# Finding the pressure at which ScAlN2 (P3m1) reaches a set volume per atom

Aim of these runs: find the pressure at which the volume per atom of ScAlN2 (P3m1) comes to 10.68 Å³ within 0.08 Å³. Method: PBEsol, program: VASP 6.6.1. My calculations are restricted to 0, 5, 10, 15 and 20 GPa, so the answer has to come from those runs.

Starting point: 0 GPa, giving 12.27 Å³. The value so far is too high. Since pressure lowers the volume per atom, I moved to 5 GPa, which gives 11.89 Å³. From a straight line through the last two runs the target should lie at about 20.9 GPa. At 20 GPa, the closest I can use, I get 10.63 Å³. Close enough to 10.68 Å³. I stop the search after three runs.